**Finding the wanted density of states near the Fermi level among crystals of space group Cm that contain sulfur**

Which of 14 crystals of space group Cm that contain sulfur has a density of states near the Fermi level of 0.17 states/eV per atom, to within 0.02 states/eV per atom? I answer it with PBE+D3(BJ) in GPAW, one candidate after another.

From earlier calculations, the candidates have the following values of volume per atom.

```
candidate   volume per atom (Å³)
NbSn2Se2S4                 22.79
NbMoS4                     17.60
HfMoS4                     18.76
NbWS4                      17.75
ZrHfNbS6                   20.33
ReW2S6                     17.09
NbWMoS6                    17.47
PtIrTe2S2                  19.90
Pt3Se5S                    19.39
HfSnSe2S2                  23.91
ZrMoS4                     18.75
Nb2PdSe3S3                 19.80
Ti2Se3S                    19.91
TiMoS4                     17.31
```

Among crystals of space group Cm that contain sulfur, a larger volume per atom mostly goes with a lower density of states near the Fermi level, according to earlier results. That guides which candidate I try.

NbMoS4 goes first, at 0.49 states/eV per atom. The value is too high. Next is NbSn2Se2S4, with a larger volume per atom of 22.79 Å³, and it gives 0.23 states/eV per atom. Too high, so I move to a larger volume per atom. HfSnSe2S2 has 23.91 Å³ and comes out at 0.18 states/eV per atom. This meets the target 0.17 states/eV per atom within the tolerance, and the search ends with this crystal.